Crystals of three elements: screening by effective electron mass

For 12 crystals of three elements, the question is which one has an effective electron mass of 0.56 mₑ within 0.03 mₑ. Runs use PBE+D3(BJ) with VASP, one crystal at a time.

Known band gap of the candidates, from earlier calculations:

| candidate | structure | band gap (eV) |
|---|---|---|
| CdPb3O4 | P4mm | 1.397 |
| CdGeCl6 | R3 | 2.454 |
| MgB2Br8 | P-3m1 | 2.120 |
| BiSeS | C2/m | 0.623 |
| Mg3PbO4 | I4mm | 2.649 |
| TaSbCl8 | Cmmm | 1.088 |
| HfSeS | P2/m | 0.391 |
| TiPbN2 | P3m1 | 0.406 |
| CdPbI4 | R-3m | 1.885 |
| CaSnO2 | P4mm | 1.429 |
| K2GeBr6 | P2_1/c | 0.912 |
| GaInSe2 | P6_3mc | 0.395 |

In earlier results for crystals of three elements, those whose band gap is larger mostly have a larger effective electron mass. The selection follows this rule, restricted to crystals of three elements. BiSeS comes first and gives 0.25 mₑ. Below target, so a larger band gap is needed. CaSnO2, at 1.429 eV, gives 0.40 mₑ. A straight line through the last two results puts the target at a band gap of about 2.289 eV. CdGeCl6 comes nearest among those left (2.454 eV) and gives 1.02 mₑ. By linear estimate from the last two results, the target lies near a band gap of 1.694 eV. The closest remaining candidate, CdPbI4 at 1.885 eV, gives 0.42 mₑ. Drawing a straight line through the last two results gives a band gap near 2.018 eV. MgB2Br8, with 2.120 eV, is the closest left and gives 0.58 mₑ. With this result the crystal meets the target of 0.56 mₑ, after five runs in all.